A scan over the biaxial strain in the (001) plane to reach a wanted maximum zone-centre phonon frequency without LO shift for Ti2CdPb (Pmmm)

We want to find the biaxial strain in the (001) plane that brings the maximum zone-centre phonon frequency without LO shift of Ti2CdPb (Pmmm) to 223.85 cm⁻¹, give or take 0.80 cm⁻¹, using PET-OMAD-S in UPET. Runs can be done at -1.5, -0.75, 0, +0.75 and +1.5 %, but not at any setting in between or beyond.

We start at 0 % and get 217.71 cm⁻¹. The value is below the target, but one run alone cannot tell us which way to move. A second run at +1.5 % gives 208.52 cm⁻¹. From a straight line through the two latest results, the target should be reached at about -1.00 %. Running at -0.75 %, the nearest option, gives 220.77 cm⁻¹. A straight line through the last two runs reaches the target at about -1.32 %. The nearest available setting is -1.5 %, which gives 223.93 cm⁻¹. That meets the target of 223.85 cm⁻¹. The search is complete after four runs.

The runs discussed so far are summarised below in the order they were done.

\begin{tabular}{lr}
\hline
strain (\%) & max. phonon at Γ, no LO shift (cm⁻¹) \\
\hline
0 & 217.71 \\
1.5 & 208.52 \\
-0.75 & 220.77 \\
-1.5 & 223.93 \\
\hline
\end{tabular}